## Matching a target work function among films that contain niobium

The target was a work function of 4.62 eV, within 0.04 eV, among 15 films that contain niobium. Each candidate was calculated separately with PBE in the unnamed plane-wave code. The following table gives the mean nearest-neighbour distance of the candidates, as found in earlier calculations.

<table>
<tr><th>candidate</th><th>crystal structure</th><th>film</th><th>mean nearest-neighbour distance (Å)</th></tr>
<tr><td>HfTaNb2N4(11-20)</td><td>P3m1</td><td>6.0 Å</td><td>2.08</td></tr>
<tr><td>Nb2V2CN3(010)</td><td>Cm</td><td>7.6 Å</td><td>1.98</td></tr>
<tr><td>TaNbAsP(100)</td><td>Imm2</td><td>10.1 Å</td><td>2.51</td></tr>
<tr><td>Ta2NbC3(10-10)</td><td>P-3m1</td><td>8.2 Å</td><td>2.09</td></tr>
<tr><td>HfNbN2(010)</td><td>C2/m</td><td>6.1 Å</td><td>2.11</td></tr>
<tr><td>TiNb3C2N2(11-20)</td><td>P-6m2</td><td>4.6 Å</td><td>2.02</td></tr>
<tr><td>TaNbRu2(110)</td><td>P4/mmm</td><td>8.7 Å</td><td>2.65</td></tr>
<tr><td>TiNb3O8(010)</td><td>Cmmm</td><td>10.4 Å</td><td>1.96</td></tr>
<tr><td>LiZrNbCu(010)</td><td>Pmm2</td><td>19.5 Å</td><td>2.62</td></tr>
<tr><td>ScNbInC(10-10)</td><td>P6_3mc</td><td>5.6 Å</td><td>2.40</td></tr>
<tr><td>TaNb2N3(10-10)</td><td>R32</td><td>5.9 Å</td><td>2.12</td></tr>
<tr><td>TaNbN(100)</td><td>P4/nmm</td><td>4.7 Å</td><td>2.08</td></tr>
<tr><td>NbSi2(100)</td><td>I4/mmm</td><td>6.6 Å</td><td>2.56</td></tr>
<tr><td>HfNbCN(11-20)</td><td>R3m</td><td>6.4 Å</td><td>2.12</td></tr>
<tr><td>TaNb2P3(11-20)</td><td>P-6m2</td><td>8.3 Å</td><td>2.49</td></tr>
</table>

Earlier results for films that contain niobium had shown that those with a larger mean nearest-neighbour distance mostly had a larger work function. This guided the choice of candidates.

1. First, LiZrNbCu(010) was calculated, giving 3.92 eV.
2. The value lay below the target. TaNbRu2(110), with a larger mean nearest-neighbour distance of 2.65 Å, was calculated next and gave 4.63 eV.

This was the crystal that had been looked for, and the search ended.